This search aims to find the strain along [0001] under uniaxial stress at which InAlN2 (P3m1) attains a maximum zone-centre phonon frequency without LO shift of 697.21 cm⁻¹, to within 0.70 cm⁻¹, using PBEsol calculations in VASP. Runs were possible at 0, +0.5, +1 and +1.5 % and at no other settings, which limits the question to these points.

A first calculation at 0 % gives 706.72 cm⁻¹. With the first run at a limit of the range and its value too high, the search could move in one direction only. It turned next to +0.5 %, and the result was 702.16 cm⁻¹. The straight line through the two latest points crosses the target at about +1.04 %, and the nearest available setting, +1 %, yields 697.32 cm⁻¹. This meets the target of 697.21 cm⁻¹ within the tolerance, and the search stops.